We search 10 crystals that contain boron for a density of 4.57 g/cm³, within 0.10 g/cm³, with one MACE-MPA-0 calculation in MACE per candidate.

For all candidates, the mean atomic mass is known beforehand and listed below.

| candidate | mean atomic mass (u) |
|---|---|
| Al2B2PN3 (Pm) | 18.57 |
| ScBN2 (Pmc2_1) | 20.95 |
| Ca2HgB2O6 (R-3m) | 36.21 |
| GaB5As6 (Cm) | 47.78 |
| GaPbBO4 (Pnma) | 50.25 |
| YIr3B2 (P6/mmm) | 114.53 |
| ScAl3Ga2B2N8 (Cm) | 24.94 |
| CaZn5B2N6 (I4/mmm) | 33.76 |
| GaB5Sb2As4 (Cm) | 55.58 |
| FeNiB2 (P2/c) | 34.04 |

The choice uses the trend found earlier for crystals that contain boron: a higher mean atomic mass mostly comes with a higher density.

1. The first candidate, GaB5As6, gives 5.20 g/cm³.
2. This is too high, so a crystal with a lower mean atomic mass follows: Ca2HgB2O6 (36.21 u), which gives 4.64 g/cm³.

This crystal matches the target of 4.57 g/cm³ within tolerance and is the one sought, found after two runs.